This search asks which of 12 films with (010) faces reaches an electron affinity of 4.837 eV, within 0.080 eV. The electron affinity is computed for a single candidate at each step, with LDA in CP2K 2026.2. The geometries used here come from an earlier relaxation with r2SCAN.

The table below lists the band gap for every candidate, taken from earlier calculations.

```json
[
  {"candidate": "TlAgSe(010)", "crystal structure": "Pnma", "film": "6.9 Å", "band gap (eV)": 0.74},
  {"candidate": "InAgS2(010)", "crystal structure": "Pna2_1", "film": "8.2 Å", "band gap (eV)": 1.17},
  {"candidate": "Al2GaInSb4(010)", "crystal structure": "Cm", "film": "6.6 Å", "band gap (eV)": 0.15},
  {"candidate": "Sc3AlN4(010)", "crystal structure": "C2/m", "film": "7.7 Å", "band gap (eV)": 0.55},
  {"candidate": "AlGa3PN3(010)", "crystal structure": "Cm", "film": "6.7 Å", "band gap (eV)": 1.58},
  {"candidate": "V2Mn2O7(010)", "crystal structure": "C2/m", "film": "12.8 Å", "band gap (eV)": 0.45},
  {"candidate": "In2O3(010)", "crystal structure": "Pbcn", "film": "8.3 Å", "band gap (eV)": 0.33},
  {"candidate": "MgCd3O4(010)", "crystal structure": "Amm2", "film": "12.9 Å", "band gap (eV)": 0.56},
  {"candidate": "MgZnO2(010)", "crystal structure": "Cm", "film": "4.9 Å", "band gap (eV)": 2.00},
  {"candidate": "KCSN(010)", "crystal structure": "Pbcm", "film": "13.1 Å", "band gap (eV)": 4.06},
  {"candidate": "Sc4InN5(010)", "crystal structure": "Immm", "film": "4.5 Å", "band gap (eV)": 0.95},
  {"candidate": "BiSeI(010)", "crystal structure": "Pnma", "film": "4.2 Å", "band gap (eV)": 1.87}
]
```

In earlier results for films with (010) faces, band gap and electron affinity mostly move in opposite directions: a larger band gap tends to mean a smaller electron affinity.

The first candidate is KCSN(010), with an electron affinity of 1.977 eV. Since the result is below the target, we pick a crystal with a smaller band gap, namely InAgS2(010) (1.17 eV). It gives 4.848 eV. This is close enough, so the search ends with this crystal after two runs.